**Search over pressure for a chosen volume per atom in Sr2TiSnO6 (P4/mmm)**

At which pressure does the volume per atom of Sr2TiSnO6 (P4/mmm) come to 12.2 Å³, within 0.1 Å³? Calculations with r2SCAN in VASP are used to answer this. Calculations are available only at the following settings: 0, 2, 4 and 8 GPa.

The search begins at 0 GPa, which gives 12.7 Å³. It is known that pressure lowers the volume per atom. With the current value too high, the next run therefore uses 2 GPa and returns 12.6 Å³. On a straight line through the two latest runs, the target falls at about 10.0 GPa. At 8 GPa, the nearest setting, the value is 12.2 Å³. That is close enough to 12.2 Å³, and no further runs are made. In total three runs were needed.